**The biaxial strain in the (0001) plane at which AlGa3P4 (R3m) reaches a target mean nearest-neighbour distance**

At which biaxial strain in the (0001) plane does the mean nearest-neighbour distance of AlGa3P4 (R3m) reach 2.3863 Å, within 0.0004 Å? PBE calculations in VASP answer this. Runs are possible at -1.2, 0, +1.2 and +2.4 %, and at no other setting.

The first run, at -1.2 %, gives 2.3647 Å. We know that stretching a crystal usually moves its atoms apart. With the current value too low, this points to 0 %, which yields 2.3825 Å. Still short of the target, we step further to +1.2 %, which returns 2.3855 Å. The direction is right, the step too small. At +2.4 %, further on, we obtain 2.3865 Å. With this run the target 2.3863 Å is met within the tolerance. The search is complete after four runs.